Pressure required for a target mean nearest-neighbour distance in CdTe (zinc blende)

At which pressure does the mean nearest-neighbour distance of CdTe (zinc blende) reach 2.6985 Å, within 0.0060 Å? This is answered with r2SCAN+D4 calculations in VASP. Runs are available only at 0, 2, 4 and 8 GPa.

The first run, at 0 GPa, gives 2.8277 Å. The value is too high. Since pressure usually brings the atoms closer together, the next setting is 4 GPa, which gives 2.7542 Å. From a straight line through the two latest results, the target is expected near 7.0 GPa. At 8 GPa, the nearest setting available, the result is 2.7009 Å. This meets the target of 2.6985 Å within tolerance, so no further runs are needed.